**A screen of sheets that contain silicon by minimum direct gap**

The question is which of 11 sheets that contain silicon has a minimum direct gap of 0.875 eV, within 0.070 eV. The minimum direct gap is calculated with PBE+D3(BJ) in VASP 6.6.1, one candidate at a time. Values of the mean nearest-neighbour distance, known from earlier calculations, are given for each candidate in the table below.

| candidate | form | mean nearest-neighbour distance (Å) |
|---|---|---|
| SiPbCS | single layer | 2.0333 |
| SiPbAs2 | single layer | 2.4592 |
| V2MoSiO10 | 2 layers | 1.6755 |
| SiSeS | parallel, Se over S | 2.3720 |
| SiSnCS | single layer | 2.0105 |
| BeSiCS | single layer | 1.8909 |
| Si3GeC2O4 | single layer | 1.7307 |
| Hg6Si2O7 | single layer | 1.8284 |
| SiPbN2 | single layer | 1.8921 |
| Mg2SiSe6S | single layer | 2.3342 |
| SiS2 | 4 layers | 2.1532 |

For sheets that contain silicon, earlier results link a larger mean nearest-neighbour distance with a smaller minimum direct gap in most cases, which indicates where to look next. For Si3GeC2O4, the first candidate, the result is 2.315 eV. Since the result exceeds the target, the next choice is Mg2SiSe6S, whose mean nearest-neighbour distance of 2.3342 Å is larger. It yields 0.792 eV. With the result below the target, the search moves to a smaller mean nearest-neighbour distance and takes SiS2 (2.1532 Å), which gives 1.965 eV. At this point the search is closed without a result. Its guiding rule and the values obtained so far require mean nearest-neighbour distance between 2.1532 Å and 2.3342 Å. The untried candidates all lie outside this window. The nearest computed value was Mg2SiSe6S's, at 0.792 eV.